To find which of 11 crystals that contain nitrogen has a formation energy of -1.85 eV/atom within 0.05 eV/atom, I calculated the formation energy for one candidate at a time with PET-MAD-S 1.6+D3(BJ) in UPET.

Earlier calculations give the following mean nearest-neighbour distances for the candidates:

| candidate | structure | mean nearest-neighbour distance (Å) |
|---|---|---|
| YAlGaN3 | Cc | 1.95 |
| TiIN | Pmmn | 2.27 |
| Y3Sc5N8 | Cmm2 | 2.26 |
| ZrPbN2 | P3m1 | 2.13 |
| Ca2NF | P-3m1 | 2.43 |
| YSc2InN4 | Cmme | 2.27 |
| AlGaB2N4 | Amm2 | 1.69 |
| YSc2Ga2N5 | Imm2 | 2.17 |
| InB7N8 | Cmm2 | 1.49 |
| Al5GaN6 | P3m1 | 1.89 |
| ScAl2BN4 | Cm | 1.76 |

Looking at earlier results for crystals that contain nitrogen, the ones with a larger mean nearest-neighbour distance mostly show a lower formation energy, so the mean nearest-neighbour distance serves as a guide in the choice.

For Y3Sc5N8, the first one tried, the formation energy is -2.16 eV/atom. We are below the target, so I chose ZrPbN2, which has a smaller mean nearest-neighbour distance (2.13 Å). The calculation gives -0.75 eV/atom. Too high. A larger mean nearest-neighbour distance should help, so YSc2Ga2N5 is next, with a mean nearest-neighbour distance of 2.17 Å, and it gives -1.33 eV/atom. Here is where things stand after three runs: no match. The rule we searched by, together with what the runs gave, puts the mean nearest-neighbour distance of the wanted crystal somewhere from 2.17 Å to 2.26 Å. None of the remaining untried candidates sits in that range. Of everything computed, Y3Sc5N8 came nearest, with -2.16 eV/atom.